Target for this search: a net spin moment per atom of 0.872 μB, within 0.020 μB, among 9 sheets that contain cobalt. The candidates are calculated one by one with PBEsol in VASP. For each candidate, the density of states near the Fermi level is available from earlier work and is summarised here.

| candidate | DOS within 0.2 eV of the Fermi level (states/eV per atom) |
|---|---|
| CoPd5Br2 | 1.2 |
| CoI2 | 0.8 |
| CoBiSbTe4 | 0.4 |
| CoPtBr4 | 1.2 |
| CoO2 | 0.7 |
| CoPd5I2 | 1.2 |
| CoBi2Te4 | 0.4 |
| CoICl | 1.8 |
| CoPd5Cl2 | 1.2 |

Previous results for sheets that contain cobalt point to a common tendency, namely that a higher density of states near the Fermi level mostly accompanies a larger net spin moment per atom. This informs the choice.

Starting with CoBi2Te4, the result was 0.143 μB. As the value is too low, the search moved to a higher density of states near the Fermi level, choosing CoICl (1.8 states/eV per atom). The calculation gave 0.860 μB. This identifies the crystal in question, and no further candidates were examined.